Using BEEF-vdW in VASP, we calculate the volume per atom of 11 crystals of space group I-42d one at a time until one reaches 32.4 Å³, within 0.4 Å³. What we know beforehand is the mean atomic mass of every candidate, listed here:

| candidate | mean atomic mass (u) |
|---|---|
| CdPbP2 | 95.4 |
| CuInS2 | 60.6 |
| CdGeP2 | 61.7 |
| SiO2 | 20.0 |
| GaCuS2 | 49.3 |
| TlAgS2 | 94.1 |
| ScCuS2 | 43.2 |
| AlAgTe2 | 97.5 |
| AlAgS2 | 49.7 |
| Zn2TeSe | 84.3 |
| CuBiS2 | 84.2 |

Since earlier results for crystals of space group I-42d show that a higher mean atomic mass mostly comes with a larger volume per atom, we choose the next candidate with this in mind.

For the first candidate, AlAgS2, the calculation gives 22.0 Å³. The result is too low, so we pick AlAgTe2, which has a higher mean atomic mass of 97.5 u. Its calculation gives 32.2 Å³. This is the crystal we were looking for, so the search ends here after two runs.